Locating a target mean nearest-neighbour distance for V3B3N8 (P-6) by scanning the strain along [1-100] under uniaxial stress

This work finds, by r2SCAN calculations with VASP, the strain along [1-100] under uniaxial stress for which the mean nearest-neighbour distance of V3B3N8 (P-6) equals 1.621 Å to within 0.001 Å. We considered exclusively the values -4.5, -3, -1.5 and 0 %.

We start at 0 % and obtain 1.632 Å. At this stage the result is too high. It is known that stretching a crystal usually moves its atoms apart. The search therefore moves to −1.5 %, which yields 1.627 Å. The linear estimate from the last two runs is about −3.3 %. At −3 %, nearest to it, the result is 1.624 Å. Next comes −4.5 %, the setting closest to the linear estimate of about −4.5 %. It gives 1.621 Å. Since this matches the target of 1.621 Å within the tolerance, no further runs are needed.